Which of 8 crystals of four elements has an effective hole mass of 0.23 mₑ, within 0.05 mₑ? The effective hole mass is determined for one candidate at a time with VASP using PBEsol.

For each of the candidates, the band gap has already been calculated in earlier work, and these values are collected in the table below.

| candidate | band gap (eV) |
|---|---|
| ScAlB2N4 (P-42m) | 2.02 |
| Cs2Pb2Br5Cl (Fmm2) | 1.69 |
| CaTi2PbO6 (Imm2) | 1.78 |
| TiZnCdSe4 (I-4) | 0.76 |
| Ba2CuAg3O4 (C2/m) | 1.74 |
| ZnGa2SiAs4 (I-42m) | 0.76 |
| Ga2InAsP2 (Cm) | 0.81 |
| SrPbI2F2 (R-3m) | 2.38 |

Since earlier results for crystals of four elements show that those with a larger band gap mostly have a larger effective hole mass, the band gap of each candidate offered a guide to where its effective hole mass would lie.

1. Calculated first, SrPbI2F2 has an effective hole mass of 1.26 mₑ.
2. Because the last value is too high, Ga2InAsP2 is chosen next for its smaller band gap of 0.81 eV, yielding 0.14 mₑ.
3. As the result falls short of the target, the search turns to a crystal with a larger band gap, namely Cs2Pb2Br5Cl (1.69 eV), and obtains 0.22 mₑ.

The crystal thus satisfies the requirement, and the search concluded after three runs.